## Search among crystals of three elements for a given mean nearest-neighbour distance

Target: a mean nearest-neighbour distance of 2.152 Å, within 0.030 Å. Candidates: 13 crystals of three elements. Method: PBE in VASP, one candidate at a time.

The table lists the mean atomic mass of each candidate. These values are already known.

\begin{tabular}{lr}
\hline
candidate & mean atomic mass (u) \\
\hline
InPd5P (P4/mmm) & 96.84 \\
ZnAlAg6 (P4/mmm) & 92.45 \\
In4As3P (Cm) & 89.38 \\
Ga5Sb4P (R3m) & 86.66 \\
CuAsS (Pnma) & 56.84 \\
GaIn2P3 (Cm) & 65.38 \\
AgAuPb2 (Heusler) & 179.81 \\
Hf3WC4 (R-3m) & 95.92 \\
Ta3NbC4 (P-6m2) & 85.47 \\
TiMo2N3 (P-3m1) & 46.96 \\
Ru4SiSn3 (R3) & 98.56 \\
CuAuO (Cmme) & 92.17 \\
ZrNbO4 (Pmc2\_1) & 41.35 \\
\hline
\end{tabular}

The choice follows a trend seen in earlier results for crystals of three elements. When the mean atomic mass is higher, the mean nearest-neighbour distance is mostly larger too.

First candidate: ZrNbO4. Result: 2.089 Å.

This falls short. The next candidate, TiMo2N3, has a higher mean atomic mass of 46.96 u. Its result is 2.158 Å.

This is the one that was looked for. The search stops after two runs.